### Effective electron mass of AlInAs2 (P-4m2) as a function of pressure

The target is an effective electron mass of 0.083 mₑ ± 0.006 mₑ for AlInAs2 (P-4m2). The required pressure is found from r2SCAN runs in VASP. Calculations are available only at 0, 2, 4 and 8 GPa.

A first calculation at 2 GPa yields 0.100 mₑ.

Since the result is too high and a single run fixes no direction, 8 GPa is tried next and gives 0.312 mₑ.

Reversing direction to 0 GPa yields 0.086 mₑ.

This is within tolerance of the target, and no further runs are needed.

All runs described above are listed below in the order performed.

```
pressure (GPa),electron mass (mₑ)
2,0.100
8,0.312
0,0.086
```